**A wanted volume per atom among crystals that contain arsenic: search notes**

Question: which of the 8 crystals that contain arsenic has a volume per atom of 20.14 Å³, within 0.50 Å³? I calculate the volume per atom with PBE in the unnamed plane-wave code, one candidate at a time.

Known mean atomic mass of each candidate:

```
candidate,structure,mean atomic mass (u)
As3O2,Cmmm,51
Sb3As2,R-3c,103
Ga4As3N,Cmmm,65
Sb2As,R3m,106
Ga3SbAs2,P3m1,80
Pb4As,P6/mmm,181
AlInAsP3,P-6m2,52
AlIn3As4,P-4m2,84
```

Among crystals that contain arsenic, a higher mean atomic mass has mostly gone with a larger volume per atom in earlier results, so I let the mean atomic mass guide my choice.

I begin with Ga4As3N and get 17.50 Å³.

Since the value is too low, I pick AlIn3As4, whose mean atomic mass is higher at 84 u. Result: 27.92 Å³.

Linear estimate: a mean atomic mass of about 70 u. Among the remaining crystals Ga3SbAs2 comes closest at 80 u. It gives 25.79 Å³.

Stopping the search. The rule I followed, together with the results so far, points to a mean atomic mass between 65 u and 80 u for the crystal I am after. I have no untried candidate in that window. Of everything I computed, Ga4As3N came closest, at 17.50 Å³.